Screening crystals that contain chlorine for a target density

Calculations with PET-MAD-S 1.6 in UPET 0.3.1 are made one candidate at a time to find which of 13 crystals that contain chlorine has a density of 3.41 g/cm³, within 0.10 g/cm³. For every candidate, the mean atomic mass is known in advance, as listed here.

```
candidate   structure  mean atomic mass (u)
RbBr2Cl        P4/mmm                  70.2
ScAg3Cl4F2     I4/mmm                  54.8
CsPbCl3          Pnma                  89.3
Na6BrClO2       Fm-3m                  28.5
K3Na2Cl5         Immm                  34.1
CaCl2          rutile                  37.0
Ag4AsCl          R-3m                  90.3
BaNa4S2Cl2     P4/mmm                  40.5
K2AuAsCl6       Fm-3m                  56.3
Cs2AgBiCl6      Fm-3m                  79.5
Cs2PbClF6       Fm-3m                  62.2
Co2NCl          P-4m2                  41.8
Ca2SnPCl3      P4/mmm                  48.0
```

The choice of candidates follows a trend seen in earlier results for crystals that contain chlorine, where a higher mean atomic mass mostly goes with a higher density.

First, Ag4AsCl is calculated. Its density is 7.43 g/cm³. Since the value exceeds the target, a crystal with a lower mean atomic mass is chosen next. This is CaCl2, at 37.0 u, which gives 2.15 g/cm³. The linear estimate from the last two results is a mean atomic mass of about 49.7 u. Ca2SnPCl3, with 48.0 u, is the nearest remaining candidate. Its result is 2.98 g/cm³. Linear estimation from the last two results places the target near a mean atomic mass of 53.7 u. The closest remaining candidate is ScAg3Cl4F2, at 54.8 u, which gives 3.24 g/cm³. A straight line through the last two results puts the target at a mean atomic mass of about 59.2 u. Of the remaining candidates, K2AuAsCl6 comes nearest (56.3 u) and gives 3.48 g/cm³. This lies inside the tolerance, which identifies this crystal as the one sought.